We want the pressure at which NaLi3H8N4 (C2) has a mean nearest-neighbour distance of 1.308 Å, give or take 0.001 Å. To find it we run PBEsol calculations with the unnamed plane-wave code. Now, runs can be done at 0, 1.5, 3 and 4.5 GPa, but not at any other setting.

We start at 3 GPa, which gives 1.300 Å.

The value so far is too low, and since pressure usually brings the atoms closer together, the next setting to try is 0 GPa, which gives 1.310 Å.

The target is somewhere between 0 GPa and 3 GPa. We pick 1.5 GPa, which lies between them, and that gives 1.305 Å.

So 0 GPa and 1.5 GPa sit next to each other in the list of settings, and the target, 1.308 Å, falls between their results, yet neither is close enough. The best we can do is 0 GPa, which gives 1.310 Å. Drawing a straight line between the two results, the target would be reached at about 0.6 GPa.